We want the band gap of Hg4PbS5 (Imm2) to be 0.964 eV, within 0.008 eV. The question is which biaxial strain in the (100) plane gives this. Calculations with LAK in VASP 6.6.1 answer it. The structures used here come from an earlier relaxation with PBE. A calculation is possible at -2, -1, 0, +1 and +2 %, but at no other setting.

We start at 0 %. The result is 1.008 eV. Too high. With one point we cannot tell which way to move. So we try +2 %. The result is 1.030 eV. Wrong direction. Next is -1 %, on the other side, which gives 0.980 eV. The last two runs define a straight line. On it, the target lies at roughly -2.0 %. The closest setting we can use is -2 %, which gives 0.939 eV. The search ends without a match. The results for -2 % and -1 % lie on either side of 0.964 eV. Both miss the tolerance. We report -1 %, which comes closest with 0.980 eV. Drawing a straight line between the two results gives about -1.4 % for the target.